**Adjusting biaxial strain in the (010) plane to reach a target strain normal to the plane for MgSiO3 (C2/c)**

This section describes a search for the biaxial strain in the (010) plane at which the calculated strain normal to the plane of MgSiO3 (C2/c) equals -0.503 % within 0.100 %. All runs used rigid-ion Morse as implemented in LAMMPS 22 Jul 2025. Runs are available at -1, -0.5, +0.5 and +1 % and at no other settings.

The initial setting of -0.5 % results in 0.577 %. Because a crystal that is stretched in a plane usually gets thinner across it, a result that is too high points towards +1 %. The calculation at that setting gives -1.124 %. The last two values, joined by a straight line, point to about +0.45 %. Since +0.5 % is the closest available setting, it was used next and gives -0.557 %. This meets the target within the tolerance, and the search is therefore complete.